Among 12 crystals that contain antimony, find one with a Young's modulus of 86.33 GPa (tolerance 2.00 GPa). Calculations: PBEsol in VASP 6.6.1, one candidate per run.

The mean nearest-neighbour distance of every candidate is already known from previous calculations:

```
candidate              mean nearest-neighbour distance (Å)
In4SbAs3 (I-42m)                                      2.66
Ga5Sb3P2 (R3m)                                        2.47
NaSbSe2 (R-3m)                                        2.90
Al3GaSb3As (R3m)                                      2.56
AlGaSbAs (I2_12_12_1)                                 2.51
Bi3SbTe3S3 (Cm)                                       2.81
Mg4AgPd3Sb4 (P-43m)                                   2.72
Sn2SbCl (P-6m2)                                       3.07
Ga4Sb3As (P-43m)                                      2.55
Ga2InSbAs2 (Imm2)                                     2.52
In3SbP2 (Imm2)                                        2.59
Al3GaSb2AsP (Pm)                                      2.47
```

Among crystals that contain antimony, those with a larger mean nearest-neighbour distance have mostly had a lower Young's modulus in earlier results. That guides which candidate to try.

1. Starting with Ga2InSbAs2: 80.03 GPa.
2. As the value fell short of the target, Ga5Sb3P2, whose mean nearest-neighbour distance is smaller at 2.47 Å, was calculated next and gave 91.10 GPa.
3. By a linear estimate the target needs a mean nearest-neighbour distance of about 2.49 Å. I ran AlGaSbAs (2.51 Å), the nearest remaining, and got 87.53 GPa.

This crystal fits, so the search stops.